Using SevenNet-0 in SevenNet, we determine at which biaxial strain in the (001) plane the mean nearest-neighbour distance of SiGe (Cm) comes to 2.412 Å, within 0.001 Å. Keep in mind that runs exist only for 0, +1.2, +2.4 and +3.6 %, so the answer must be one of these settings.

The search starts at 0 %, and the value there is 2.403 Å. Because stretching a crystal usually moves its atoms apart, a result that is too low tells us which side to search on. The next run uses +2.4 % and gives 2.420 Å. Drawing a straight line through the last two points gives about +1.3 % for the target. The nearest setting we can use is +1.2 %. It gives 2.412 Å. This meets the target within the tolerance, and the search stops after three runs.

The following table gathers the runs from the text above, kept in the order in which they were done.

<table>
<tr><th>strain (%)</th><th>mean nearest-neighbour distance (Å)</th></tr>
<tr><td>0</td><td>2.403</td></tr>
<tr><td>2.4</td><td>2.420</td></tr>
<tr><td>1.2</td><td>2.412</td></tr>
</table>